### Search over biaxial strain in the (11-20) plane for a set minimum direct gap in GaAlN2 (P3m1)

This search looks for the biaxial strain in the (11-20) plane giving GaAlN2 (P3m1) a minimum direct gap of 3.02 eV, with a tolerance of 0.01 eV. Each run is an LDA calculation in ABINIT 10.8.3. These runs used structures relaxed previously with r2SCAN. Worth bearing in mind that runs are limited to -3, -2, -1 and 0 %.

First run at 0 %: 2.94 eV. Value too low on the first run, at the limit of the range. With only one side left to try, -2 % is the obvious next step. It returns 3.07 eV.

By a linear estimate the target sits at about -1.2 %, so the next run is at the nearest available setting, -1 %. Result: 3.02 eV. That is within the tolerance of the target, so the search stops here after three runs.